## Selection by minimum direct gap from crystals of four elements

Target: minimum direct gap of 0.724 eV (tolerance 0.090 eV). Candidates: 9 crystals of four elements. Method: r2SCAN, VASP, one candidate per run.

Values of the mean nearest-neighbour distance, known from earlier calculations, are:

\begin{tabular}{lr}
\hline
candidate & mean nearest-neighbour distance (Å) \\
\hline
Al4In2As3P3 (Cm) & 2.43 \\
La2BeSb2S (P-6m2) & 2.71 \\
TaPb2BiO6 (Fm-3m) & 2.21 \\
ZrHf2SnO8 (P1) & 2.04 \\
Zn2CdHg3Te6 (Cm) & 2.73 \\
Sr2ZrTiO6 (I4/m) & 2.11 \\
AlIn3As2P2 (C2) & 2.47 \\
Al2In2AsP3 (R3m) & 2.44 \\
LaHfNO2 (Pmma) & 2.15 \\
\hline
\end{tabular}

In earlier results for crystals of four elements, mean nearest-neighbour distance and minimum direct gap mostly move in opposite directions: a larger mean nearest-neighbour distance means a smaller minimum direct gap. This informs which candidate is tried.

1. The search starts with LaHfNO2, which gives 1.703 eV.
2. This is too high, so a crystal with a larger mean nearest-neighbour distance is next: Al4In2As3P3, with 2.43 Å. It gives 2.118 eV.
3. The result for Al4In2As3P3 moved away from the target, contrary to the rule of thumb. Mean nearest-neighbour distance is therefore not the only factor. Since the value is above the target, Zn2CdHg3Te6 is chosen for its larger mean nearest-neighbour distance (2.73 Å). Result: 0.419 eV.
4. Fitting a straight line to the last two points gives a mean nearest-neighbour distance of about 2.68 Å. La2BeSb2S, at 2.71 Å, is the nearest match left. It yields 0.759 eV.

This crystal is the one that was looked for.